The biaxial strain in the (0001) plane is sought at which Zn3CdSeS3 (P3m1) has a density of 4.451 g/cm³, with a tolerance of 0.010 g/cm³. Calculations with PBEsol in Quantum ESPRESSO decide the question. Runs can be performed at 0, +1.5, +3 and +4.5 %, and at no other setting.

The search begins at 0 %, where the value obtained is 4.719 g/cm³. The current result is too high, and stretching a crystal usually lowers its density. The search therefore moves to +1.5 %. Result: 4.627 g/cm³. The linear estimate based on the last two runs is +4.4 %. At +4.5 %, the nearest setting available, the result is 4.454 g/cm³. With this result the target of 4.451 g/cm³ is reached within the tolerance, and the search stops.